This section shows how the pressure needed for a density of 6.38 g/cm³ in InHO2 (Pmn2_1) can be found by calculation. We accept a deviation of 0.02 g/cm³ and use PBEsol in the unnamed code. Only the settings -1, 0, 0.3, 5 and 7.5 GPa are available for the calculations.

Our starting point is 0 GPa, which gives 6.17 g/cm³. The current value is too low. From physics we expect the following: pressure raises the density. Following this, we continue with 0.3 GPa and obtain 6.18 g/cm³. The last two runs define a straight line, which crosses the target at approximately 6.30 GPa. At the nearest available setting, 7.5 GPa, we obtain 6.48 g/cm³. A straight line through the last two results reaches the target at about 5.10 GPa. The nearest available setting is 5 GPa, which gives 6.39 g/cm³. This lies within the tolerance, and we stop the search at this point.